What we want is the pressure at which LiZnF3 (Cmcm) has a lattice parameter c of 7.28 Å, give or take 0.02 Å. To find it, we run PBE calculations in VASP. Before guessing, remember that the setting can only be 0, 4, 8 and 16 GPa, because those are the runs we are able to do.

First we try 0 GPa, which gives 7.50 Å. So far the result is too high. We know that pressure usually shortens the lattice parameters. That points us to 8 GPa, which comes out at 7.28 Å. So we are within the tolerance of the target and can stop here.